### The electronic permittivity of crystals of space group F-43m that contain oxygen: locating a chosen value

Among 9 crystals of space group F-43m that contain oxygen, the aim is to find one with an electronic permittivity of 2.57, within 0.10, by calculating the electronic permittivity with r2SCAN in the unnamed plane-wave code for one candidate after another.

The table below summarises the band gap of the candidates, known from earlier calculations.

| candidate | band gap (eV) |
|---|---|
| HfSiO4 | 5.35 |
| TiGeO4 | 4.87 |
| BaSrZrPdO6 | 1.59 |
| Na4WMoO8 | 4.96 |
| Mg4SiSnO8 | 3.96 |
| Zn4SiSnO8 | 2.05 |
| BaCaScTaO6 | 3.68 |
| CaSO4 | 5.72 |
| BaSrZrTiO6 | 2.86 |

Among crystals of space group F-43m that contain oxygen, a larger band gap has mostly gone with a lower electronic permittivity in earlier results, and this guides the search.

The first candidate is Mg4SiSnO8, and its electronic permittivity comes out as 3.16. Too high a result calls for a larger band gap, and TiGeO4, with 4.87 eV, gives 2.52. Since this is within the tolerance of the target value, this crystal is the one that was looked for, found after two runs.